The target is a mean nearest-neighbour distance of 2.449 Å for TaCu3Se4 (P-43m), within 0.004 Å. We calculate with PBEsol in GPAW 26.7.0 to locate the share of Cu replaced by Ag that gives it. Runs are available at 0, 33.3, 66.7 and 100 % and at no other setting.

The search begins at 66.7 %, which gives 2.461 Å.

The value lies above the target. With only one run, the direction is unclear, so a second run at 0 % follows and gives 2.436 Å.

From the last two runs, a linear estimate puts the target at about 35 %. The run at 33.3 %, the nearest available setting, returns 2.449 Å.

That meets the target of 2.449 Å within the tolerance, and the search stops after three runs.